We want to find the biaxial strain in the (0001) plane at which Fe3Co3Si2 (R3m) has a maximum atomic spin moment of 2.69 μB, to within 0.01 μB. The calculations are done with PBEsol in GPAW. For this question, only the settings -4.5, -3, -1.5 and 0 % are open to us in the runs.

We begin with -3 %, which yields 2.63 μB.
The value is below the target. A single run does not show the direction, so we try -1.5 % next and obtain 2.66 μB.
From a linear estimate through the two most recent runs, the target should lie at about 0.0 %. The next run is at 0 %, the nearest available setting, and gives 2.69 μB.
Since this value is within the tolerance, we stop here, after three runs.